To find a crystal with a Debye temperature of 191.38 K, within 10.00 K, among 10 crystals of space group Pm-3m, the candidates are calculated successively with PET-OMAD-S in UPET 0.3.1.

The mean nearest-neighbour distance of each candidate is known from earlier calculations and is listed below.

```
candidate  mean nearest-neighbour distance (Å)
Sr3PbSe4                                 3.088
BaSr3Te4                                 3.351
SrCa3O4                                  2.435
Sc4SeS3                                  2.606
Sr3CaTe4                                 3.266
Sr3CaS4                                  2.948
Si4Ge3Sn                                 2.646
NbO                                      2.097
Y3ScSb4                                  3.026
Li8Se3S                                  2.511
```

Among crystals of space group Pm-3m, a larger mean nearest-neighbour distance has in earlier results mostly gone together with a lower Debye temperature. The search draws on this tendency.

Li8Se3S is calculated first and gives 399.30 K.

This result is too high, so a crystal with a larger mean nearest-neighbour distance is taken next: Sr3PbSe4, with a mean nearest-neighbour distance of 3.088 Å. It gives 228.88 K.

On a linear estimate, the target should be met at a mean nearest-neighbour distance near 3.215 Å. Sr3CaTe4, with a mean nearest-neighbour distance of 3.266 Å, is the nearest of the remaining crystals and gives 213.43 K.

The result lies above the target. A candidate with a larger mean nearest-neighbour distance is therefore selected, namely BaSr3Te4, at 3.351 Å, and its calculation yields 193.73 K.

This identifies the crystal sought, and the search concludes after four runs.